## How to find the biaxial strain in the (0001) plane that gives Al5InN6 (P3m1) a wanted density

Our question is simple to state: what biaxial strain in the (0001) plane brings the density of Al5InN6 (P3m1) to 4.284 g/cm³, to within 0.010 g/cm³? Calculations with r2SCAN in VASP will tell us. Runs are available at -3, -2, -1 and 0 % and at no other settings.

We start at −3 % and get 4.316 g/cm³. The result is too high, and stretching a crystal usually lowers its density. Following that, we choose −2 % for the next run and obtain 4.250 g/cm³. None of the available settings gives a result within the tolerance. The target of 4.284 g/cm³ falls between the results for −3 % and −2 %, which are neighbours. The closest is −3 %, with 4.316 g/cm³. Linear interpolation between the two results suggests the target would be met at about −2.5 %.